For GeBi2Te4 (R-3m), which biaxial strain in the (0001) plane gives a mean nearest-neighbour distance of 3.059 Å within 0.002 Å? Calculations with rVV10 in the unnamed code decide. Restriction: the setting is limited to -3, -2, -1 and 0 %.

Run 1 (-2 %): 3.070 Å.

The value so far is too high. Since stretching a crystal usually moves its atoms apart, the next setting is -3 %, on the side this indicates. It gives 3.059 Å.

This is close enough to the target, and the search ends here after two runs.